Find, with SCAN in VASP, the biaxial strain in the (001) plane that gives TaIr3 (Cu3Au type) a volume per atom of 14.495 Å³ within 0.030 Å³. Only the settings 0, +0.75, +1.5 and +2.25 % are available for runs.

The first run, at 0 %, gives 14.280 Å³. The current value is too low. As stretching a crystal usually gives it more volume, +0.75 % is the setting to try next. It gives 14.411 Å³. A straight line through the last two runs reaches the target near +1.23 %. The nearest available setting, +1.5 %, gives 14.544 Å³. The target 14.495 Å³ lies between the results for +0.75 % and +1.5 %, but neither is within the tolerance. Closest is +1.5 %, with 14.544 Å³. A straight line between the two reaches the target at about +1.22 %.